Using PBEsol in VASP 6.6.1, we look for the share of Cu replaced by Zn at which the lattice parameter c of AlCu (C2/m) equals 6.968 Å to within 0.006 Å. The choice is limited to 0, 6.67, 10 and 20 %. Runs at other settings are not possible.

A first run at 0 % yields 6.839 Å. Because the first run already sat at the end of the range and came out too low, every remaining setting lies on one side of it. We therefore continued with 10 % and obtained 6.893 Å.

The last two points, joined by a straight line, suggest about 23.9 %. We take the nearest available setting, 20 %, which gives 6.968 Å. With 6.968 Å at 20 %, the target is met after three runs.